## The minimum direct gap of films that contain selenium: a search for a set value

Which of 12 films that contain selenium has a minimum direct gap of 2.052 eV, within 0.090 eV? We calculate the minimum direct gap for one candidate at a time, with PBEsol in VASP 6.6.1.

Below is the mean nearest-neighbour distance of each candidate, as found in earlier calculations.

```
candidate        crystal structure    film  mean nearest-neighbour distance (Å)
Hg4TeSeS2(010)                  Cm   6.5 Å                               2.5502
ZnCdTeSe(11-20)                R3m   4.3 Å                               2.4766
Zn5TeSe2S2(100)               Imm2   4.0 Å                               2.3165
Te2Se(100)                      C2  14.4 Å                               2.6603
Cd5Se2S3(100)                I-4m2   8.4 Å                               2.5118
BaAg2SnSe4(010)               I222   7.4 Å                               2.6175
PbSe(001)                rock salt  18.3 Å                               2.9128
Sn2TeSe(11-20)                R-3m   8.6 Å                               2.8217
KSeCN(010)                    Pbcm  10.0 Å                               1.7509
Na2CdSnSe4(010)               C2/m   8.0 Å                               2.6601
Mg3Se2S(010)                Cmc2_1  10.8 Å                               2.4485
ZnCdSe2(11-20)                P3m1   4.1 Å                               2.4209
```

For films that contain selenium, earlier results link mean nearest-neighbour distance and minimum direct gap. Where the mean nearest-neighbour distance is larger, the minimum direct gap is mostly smaller. This helps us pick candidates.

The search begins with KSeCN(010), which gives 3.695 eV. The value is above the target. Next comes ZnCdSe2(11-20), whose mean nearest-neighbour distance is larger at 2.4209 Å. The result is 2.402 eV. Linear estimate puts the mean nearest-neighbour distance at about 2.6023 Å, so BaAg2SnSe4(010) (2.6175 Å) is next. It gives 1.319 eV. The straight line through the last two results reaches the target at a mean nearest-neighbour distance of about 2.4844 Å, and ZnCdTeSe(11-20) (2.4766 Å) is closest among those left. It gives 2.077 eV. It is within the tolerance, so the search ends with this crystal.